### Candidates among films that contain germanium for a required work function

The question is which of 8 films that contain germanium has a work function of 4.8 eV, within 0.1 eV. Candidates were calculated one after another with r2SCAN using the unnamed plane-wave code. The candidates are listed below together with their mean nearest-neighbour distance, as determined in earlier calculations.

| candidate | crystal structure | film | mean nearest-neighbour distance (Å) |
|---|---|---|---|
| NiPtSiGe(100) | Pmn2_1 | 10.7 Å | 2.34 |
| Ni3Ge(311) | Cu3Au type | 5.3 Å | 2.37 |
| Si3Ge6SnPb2(10-10) | P31m | 18.7 Å | 2.50 |
| Zr6GeBi2(10-10) | P-62m | 13.2 Å | 2.85 |
| BaCdAgGe2(100) | – | 9 Å, Cd at the surface | 2.73 |
| Ti2SiGe(010) | C2/m | 3.6 Å | 2.61 |
| TiNbSiGe(010) | Cm | 9.1 Å | 2.56 |
| HfCo4Ge6(001) | I-42m | 4.3 Å | 2.38 |

Among films that contain germanium, a larger mean nearest-neighbour distance has been found in earlier results to go mostly with a smaller work function, and the choice of candidates was guided accordingly. The calculation for Zr6GeBi2(10-10), taken first, gave 3.7 eV. Too low a result led to the choice of a crystal with a smaller mean nearest-neighbour distance, namely Si3Ge6SnPb2(10-10) (2.50 Å), which yielded 4.1 eV. This result is too low, so a candidate with a smaller mean nearest-neighbour distance was taken next: NiPtSiGe(100), with a mean nearest-neighbour distance of 2.34 Å. It gave 4.8 eV. The search was accordingly concluded, this crystal being the one that was looked for.